## Finding the biaxial strain in the (0001) plane that sets the band gap of ZrSnSeS3 (P3m1)

At which biaxial strain in the (0001) plane does the band gap of ZrSnSeS3 (P3m1) reach 0.45 eV, within 0.01 eV? Calculations with LDA in GPAW answer this. The structures come from an earlier relaxation with r2SCAN+D3(BJ). The available settings are -0.75, 0, +0.75 and +1.5 %, and no others.

We begin at 0 % and get 0.39 eV. Too low. One point cannot show the direction. We try +1.5 % and get 0.50 eV. A straight line through the last two runs reaches the target at about +0.82 %. The nearest available setting is +0.75 %. It gives 0.45 eV. That is close enough. The search took three runs.